Take ZnGeAsP (I2_12_12_1). We change its strain along [010] under uniaxial stress until the uniaxial stress is -1.40 GPa, within 0.20 GPa. The calculations are PBE, done in GPAW 26.7.0. There are runs at -2, -1, +1 and +2 %. Those are the only settings we can use.

The search begins at -1 %, which gives -0.78 GPa.

The value came out too high. What we know is that more stretching needs more tensile stress. So -2 % is the sensible next step. It gives -1.53 GPa.

That is close enough to the target. The search took two runs.

An interpolation between the runs puts exactly -1.40 GPa at roughly -1.83 %.